# Reaching a target density in ZnGaS2Cl (P2/m) by adjusting the pressure

The target is a density of 3.796 g/cm³ for ZnGaS2Cl (P2/m), with a tolerance of 0.020 g/cm³. Runs with PBE in VASP are made at different values of the pressure until it is met. Calculations are available only at 0, 1.5, 3 and 4.5 GPa.

The first setting tried is 3 GPa. It gives 3.928 g/cm³.

Because pressure raises the density, the search can respond to a value that is too high in a definite way. It continues with 1.5 GPa. That run gives 3.805 g/cm³. This lies within the tolerance of the target, and the search ends.